We search among 8 films with (100) faces for one with an ionisation energy of 5.87 eV within 0.06 eV, computing one candidate at a time with PBE0 in the unnamed code. A relaxation with r2SCAN precedes these calculations and fixes the structures.

The table below lists the band gap of each candidate from earlier calculations.

| candidate | crystal structure | film | band gap (eV) |
|---|---|---|---|
| ZrSO(100) | P4/nmm | 10.7 Å | 3.111 |
| FeAs2(100) | Pnnm | 7.9 Å | 0.418 |
| Sr2GaSbO6(100) | I4/m | 11.0 Å | 3.323 |
| MgCdHg3S5(100) | Imm2 | 8.3 Å | 2.700 |
| SrBiClO2(100) | Cmcm | 11.4 Å | 3.582 |
| GaAlN2(100) | P-4m2 | 14.1 Å | 4.125 |
| In3AsP2(100) | Imm2 | 8.4 Å | 2.484 |
| Ga2In3As5(100) | Imm2 | 6.3 Å | 1.620 |

The choice follows a trend seen in earlier results for films with (100) faces. Those with a larger band gap mostly also have a higher ionisation energy.

1. Candidate one is Ga2In3As5(100), which yields 5.68 eV.
2. The result lies below the target. We move to a larger band gap and choose In3AsP2(100) (2.484 eV), which yields 5.88 eV.

That is within the tolerance, so the search has found its crystal.